## Finding the share of Ba replaced by Sr at which BaO (rock salt) reaches a target band gap

The question: at which share of Ba replaced by Sr does the band gap of BaO (rock salt) reach 2.450 eV, within 0.060 eV? We answer it with AM05 calculations in VASP. These calculations start from structures relaxed with r2SCAN. The setting is limited to a fixed set. It can take 0, 25, 50, 75 and 100 %, and nothing in between.

The first run is at 25 %. It gives 2.130 eV. That is below the target. A single run cannot tell the direction, so we also try 50 %. It gives 2.198 eV. That moved toward the target but did not reach it. We continue to 75 %, which gives 2.455 eV. The result lies within the tolerance, so the search is over. To hit 2.450 eV exactly, the setting would be about 74.5 %. This is an interpolation between the runs.

The table lists all runs described above, in the order they were made.

```
share replaced (%)  band gap (eV)
25                          2.130
50                          2.198
75                          2.455
```